### Band gap of crystals of three elements: search for a set value

Question: which of the 13 crystals of three elements has a band gap of 5.895 eV, within 0.100 eV? The band gap is calculated with PBE+D3(BJ) in GPAW, one candidate at a time. The crystal structures were relaxed beforehand with PBE. Each candidate, with its mean atomic mass, which is already known:

```
candidate          mean atomic mass (u)
Ga2SbP (Pmn2_1)                   73.05
Ga7CCl12 (R-3)                    46.27
Mg3ZnO4 (Cmmm)                    25.29
Ga2AsP (Pmn2_1)                   61.34
AlSbO4 (P3_121)                   35.46
BeSiAs2 (I-42d)                   46.74
Si2CO6 (C222)                     18.24
Sr3BiN (Pm-3m)                    97.17
Al3BiO6 (R3)                      38.59
Ba3Cd2Bi3 (P-4m2)                157.97
MgZnO2 (P4/nmm)                   30.42
MgZn3O4 (Cm)                      35.56
ZnSiO3 (R32)                      28.29
```

Among crystals of three elements, a higher mean atomic mass has mostly gone with a smaller band gap in earlier results. The choice of candidate follows this trend.

For BeSiAs2, the first candidate, the band gap is 1.088 eV. The result falls short of the target. Next: Si2CO6, whose mean atomic mass is lower (18.24 u). Result: 5.941 eV. This meets the target of 5.895 eV, so the search ends with this crystal.